For HfOsSi (P-62m), the task is to find the strain along [11-20] under uniaxial stress at which the uniaxial stress comes to -8.0 GPa, give or take 0.7 GPa. The runs were done with PET-OMAD-S in UPET. Since the calculations can only be done at -2.4, -1.2, +1.2 and +2.4 %, the question really comes down to which of these settings gets closest.

The first run, at -1.2 %, gives -3.6 GPa. The current result is too high, and more stretching needs more tensile stress. Putting those two together, the next setting to try was -2.4 %. It gave -7.5 GPa. This result is within the tolerance, which ends the search.